The target is a lattice parameter a of 5.365 Å for TiO2 (P6_222), with a tolerance of 0.020 Å. The share of Ti replaced by Ge is varied, and each setting is calculated with PBEsol in Quantum ESPRESSO. Only the values 0, 33.3, 66.7 and 100 % can be sampled in the calculations.

At 33.3 %, the first run gives 5.624 Å. The value is too high. With one run, the direction is not yet known. A second run at 0 % gives 5.700 Å. The last step went the wrong way. The next run is at 66.7 %, on the other side, and gives 5.484 Å. The direction was right, but the step was too small. A run further on, at 100 %, gives 5.374 Å. The result is within the tolerance, so the search stops. In total we made four runs.

The runs are collected in the table that follows, in the order they were carried out.

```
share replaced (%)  a (Å)
33.3                5.624
0                   5.700
66.7                5.484
100                 5.374
```